Tuning the volume per atom of Cr6Cu2CN (Fm-3m) by biaxial strain in the (111) plane

The task is to find the biaxial strain in the (111) plane for which the volume per atom of Cr6Cu2CN (Fm-3m) equals 11.119 Å³, allowing 0.020 Å³. Runs are done with CHGNet 0.3.0 in the chgnet package. Calculations are limited to the settings 0, +1.2, +2.4 and +3.6 %.

Starting at +2.4 % gives 11.170 Å³. +1.2 % next, because the value is too high and stretching a crystal usually gives it more volume. Result: 11.086 Å³. No setting meets the tolerance. +1.2 % and +2.4 % are neighbours and the target of 11.119 Å³ lies between their results, but neither is close enough. Closest is +1.2 %, at 11.086 Å³. A straight line between the two reaches the target at about +1.7 %.